# Searching among crystals of space group R-3m that contain bismuth for a crystal with a chosen density

Target for this search: a density of 8.16 g/cm³, within 0.20 g/cm³, among 12 crystals of space group R-3m that contain bismuth. Candidates are calculated in turn with PBE in SIESTA 5.4.2. The mean atomic mass is already known for each candidate and is listed below.

| candidate | mean atomic mass (u) |
|---|---|
| GaCd6Bi | 119 |
| In5Bi | 131 |
| Zn2BiBr | 105 |
| TlBiS2 | 119 |
| NaBiS2 | 74 |
| GaBiN2 | 77 |
| NaAu4Bi2 | 176 |
| NaZn4Bi2 | 100 |
| Ni3Bi3S8 | 76 |
| Ga5Bi | 93 |
| GaPb6Bi | 190 |
| LiBiS2 | 70 |

For crystals of space group R-3m that contain bismuth, earlier results indicate that density is mostly higher where mean atomic mass is higher. The search uses this to pick candidates.

The search begins with GaPb6Bi, which gives 10.03 g/cm³. Too high. Next is NaAu4Bi2, whose mean atomic mass of 176 u is lower, with a result of 12.78 g/cm³. Against the rule of thumb, NaAu4Bi2 lands further from the target, which shows that mean atomic mass alone does not decide. The search continues. Since the result is above the target, Ga5Bi is chosen next for its lower mean atomic mass of 93 u. Its result is 6.51 g/cm³. The value lies below the target. A candidate with a higher mean atomic mass is needed. GaCd6Bi, at 119 u, gives 8.07 g/cm³. Being within the tolerance, this crystal concludes the search.